The goal is a Grüneisen parameter of 1.174, within 0.050, among 13 crystals that contain palladium. The candidates are calculated one by one with PET-OMAD-S in UPET 0.3.1. Below is the bulk modulus of every candidate as obtained in earlier calculations.

```
candidate   structure  bulk modulus (GPa)
YInPd2        Heusler              111.14
HfAlPd2       Heusler              158.10
PdRu3      Cu3Au type              290.19
LiMgPdSn        F-43m               77.30
Li3ScPd4        Im-3m               90.31
LiScPd2        P4/mmm              102.90
Ca2MgPd2         Immm               57.22
InPd3          I4/mmm              160.78
SrPd             Cmcm               41.69
TiPdSi           Pnma              166.11
AgPd           P4/mmm              147.69
PdRh3      Cu3Au type              267.46
BePd2          I4/mmm              183.54
```

For crystals that contain palladium, earlier results suggest that the bulk modulus and the Grüneisen parameter mostly rise together, so those with a higher bulk modulus tend to have a larger Grüneisen parameter. This guides the choice. For Li3ScPd4, the first candidate, the calculation yields 1.874. That is too high, so a crystal with a lower bulk modulus is next: SrPd, whose bulk modulus is 41.69 GPa. It gives 1.196. This crystal meets the tolerance, and the search closes after two runs.